Finding the strain along [100] under uniaxial stress that gives ZrMoSi3Ge (Amm2) the mean nearest-neighbour distance I want

The aim is to locate the strain along [100] under uniaxial stress for which the mean nearest-neighbour distance of ZrMoSi3Ge (Amm2) comes to 2.6638 Å within 0.0020 Å, using PBEsol in CP2K 2026.2. Only -2.25, -1.5, -0.75 and 0 % are available as settings for the runs.

The search begins at 0 %, which gives 2.7051 Å.
Because stretching a crystal usually moves its atoms apart, a result that is too high points toward -0.75 %. Running that setting gives 2.6924 Å.
A linear estimate from the last two results points to roughly -2.44 %. Running at -2.25 %, the nearest setting to that, gives 2.6630 Å.
That meets the target within the tolerance, so we can stop here.